This entry tracks the search for the pressure that brings the density of B6P (R-3m) to 2.814 g/cm³, within 0.010 g/cm³, using PET-MAD-S 1.6 calculations in UPET. Keep in mind that results exist only at 0, 5, 10 and 15 GPa.

Starting at 0 GPa, we get 2.605 g/cm³. The value so far is too low. Since pressure raises the density, the next setting to try is 5 GPa, which gives 2.679 g/cm³. A linear estimate from the last two runs points to about 14.1 GPa. We use 15 GPa, the closest setting available, and get 2.809 g/cm³. That is within the tolerance, so the search stops here.